# Adjustment of the strain normal to the plane of CoAs (Pnma) by biaxial strain in the (001) plane

The following runs, performed with PBE in VASP 6.6.1, seek the biaxial strain in the (001) plane that brings the strain normal to the plane of CoAs (Pnma) to 3.39 %, with a tolerance of 0.30 %. Calculations are available only at the following settings: -3, -1.5, +1.5 and +3 %.

A first calculation at +1.5 % returns -1.59 %. So far the result is too low. It is known that a crystal that is stretched in a plane usually gets thinner across it. The search therefore moves to -1.5 %, which yields 1.64 %. The straight line defined by the last two runs meets the target at approximately -3.1 %. The next run is therefore made at -3 %, the nearest available setting, giving 3.34 %. With this result inside the tolerance, the search is complete after three runs.